The question is which biaxial strain in the (10-10) plane brings the in-plane stress of SiO2 (P6_222) to -4.68 GPa, within 0.50 GPa. Calculations with PET-OMat-S in UPET answer it. The available settings are -2.4, -1.2, +1.2 and +2.4 %. No others can be run.

At -1.2 %, the first result is -2.53 GPa. So far the result is too high. Since more stretching needs more tensile stress, the next setting is -2.4 %. It gave -4.97 GPa.

The value falls inside the tolerance. The search took two runs in all. An interpolation between the runs places an exact -4.68 GPa at about -2.26 %.